# Setting the lattice parameter a of AlBiO3 (R3c) through the pressure

The aim is to find the pressure at which AlBiO3 (R3c) has a lattice parameter a of 5.3163 Å, to within 0.0040 Å. Calculations use PBEsol in VASP. The choice of setting is limited to 0, 2.5, 5 and 10 GPa.

A first calculation at 0 GPa yields 5.3624 Å. The current result is too high. It is known that pressure usually shortens the lattice parameters. This points to 5 GPa, which gives 5.3157 Å.

The result meets the target of 5.3163 Å within the tolerance. The search ends after two runs. By interpolation, a value of exactly 5.3163 Å corresponds to about 4.94 GPa.